Target: a density of 7.6 g/cm³, within 0.3 g/cm³. Candidates: 10 crystals that contain hydrogen. Each is calculated in turn with PBE in VASP. Candidates and their known mean atomic mass:

| candidate | structure | mean atomic mass (u) |
|---|---|---|
| Ta3H2 | R-3c | 109.0 |
| Rh2H | antifluorite | 68.9 |
| SnH5 | F-43m | 20.6 |
| BiH4 | P4/mmm | 42.6 |
| PrRh3H | R-3m | 90.1 |
| Rb2H3 | P6/mmm | 34.8 |
| Ti4H | Im-3m | 38.5 |
| Be2H3 | P1 | 4.2 |
| BaH4 | I4/mmm | 28.3 |
| Al8H | P3m1 | 24.1 |

Earlier results for crystals that contain hydrogen show that a higher mean atomic mass mostly goes with a higher density. This guides the choice. Run 1 is SnH5. Its density comes out as 5.0 g/cm³. Too low, so the search moves to a higher mean atomic mass. Ti4H has 38.5 u and gives 4.3 g/cm³. The result for Ti4H moved away from the target, against the rule of thumb. So the mean atomic mass is not all that counts. The search goes on. To bring the result up, Rh2H is calculated next, with a higher mean atomic mass of 68.9 u. It gives 10.1 g/cm³. Too high, so the search moves to a lower mean atomic mass. BiH4 has 42.6 u and gives 7.4 g/cm³. That matches 7.6 g/cm³. Search done after four runs.